**Finding the strain along [0001] under uniaxial stress that gives BeO (wurtzite) the wanted minimum optical phonon frequency**

The goal is a minimum optical phonon frequency of 320.22 cm⁻¹ for BeO (wurtzite), with a tolerance of 0.40 cm⁻¹, and the setting we vary is the strain along [0001] under uniaxial stress. Each run is a PBEsol calculation in Quantum ESPRESSO 7.5. Runs exist for -1.6, -0.8, 0, +0.8 and +1.6 %. Those are the only settings we can pick from.

So first we try 0 %. That gives 322.45 cm⁻¹.

That's over the target, and a single run doesn't show the direction. So we try -0.8 %, and that gives 324.72 cm⁻¹.

A linear estimate from the last two points puts the target near +0.79 %. So we go to +0.8 %, the closest available setting, and get 320.49 cm⁻¹.

That meets the target of 320.22 cm⁻¹ within the tolerance. The search took three runs in total.